## Adjusting biaxial strain in the (001) plane to reach a set density for In2Pt (antifluorite)

Task: find the biaxial strain in the (001) plane at which the density of In2Pt (antifluorite) reaches 10.59 g/cm³, within 0.02 g/cm³. Calculations use PET-OMat-S in UPET. The search is confined to -2, -1, 0, +1 and +2 %, since runs are possible at these settings only.

The first run, at 0 %, gives 10.43 g/cm³. Status: the value is too low. It is known that stretching a crystal usually lowers its density. Setting −1 % lies on the side this indicates, and its result is 10.50 g/cm³. A straight line through the last two runs reaches the target at about −2.3 %. The nearest available setting, −2 %, gives 10.58 g/cm³. The search ends at −2 %, where the value is 10.58 g/cm³. Three runs were needed.